# Adjustment of biaxial strain in the (001) plane to meet a density specification for WO2 (P4_2/mnm)

The task is to locate the biaxial strain in the (001) plane at which WO2 (P4_2/mnm) reaches a density of 11.183 g/cm³, with a tolerance of 0.030 g/cm³. Calculations were done with PBEsol in VASP. Runs are available only at -2.4, -1.2, 0, +1.2 and +2.4 %.

A first calculation at +1.2 % returns 10.675 g/cm³. Current result: too low. It is known that stretching a crystal usually lowers its density. That points to −1.2 %, which gives 11.031 g/cm³. A straight line through the last two runs reaches the target at about −2.2 %. The nearest available setting is −2.4 %, which gives 11.187 g/cm³. The result meets the target (11.183 g/cm³) within tolerance. Search complete.